# Adjusting biaxial strain in the (001) plane to reach a set volume per atom for Sr2TiSnO6 (I4/m)

For Sr2TiSnO6 (I4/m), the biaxial strain in the (001) plane that gives a volume per atom of 12.52 Å³, within 0.01 Å³, is sought here with PET-MAD-S 1.6 in UPET 0.3.1. Calculations can be carried out only at the following settings: -0.5, 0, +0.5 and +1 %.

The search starts at 0 %, which gives 12.60 Å³.

At this stage the value is too high. Given that stretching a crystal usually gives it more volume, -0.5 % is the setting to try next, and it gives 12.52 Å³.

That result lies within the tolerance, so the search stops here after two runs.